We want the strain along [111] under uniaxial stress at which InP (zinc blende) has a transverse strain of −0.20 %. A deviation of up to 0.05 % is acceptable. The calculations use PBEsol in GPAW 26.7.0. Only the settings -2, -1, +1 and +2 % are open to us.

First run: at −2 %, the result is 0.49 %. So far the value is too high. We know that a crystal that is stretched in one direction usually shrinks across it. The search therefore moves to +1 %. The result is −0.23 %. The target was −0.20 %. This result lies within the tolerance, so we stop after two runs. To hit exactly −0.20 %, interpolation suggests a setting of about +0.88 %.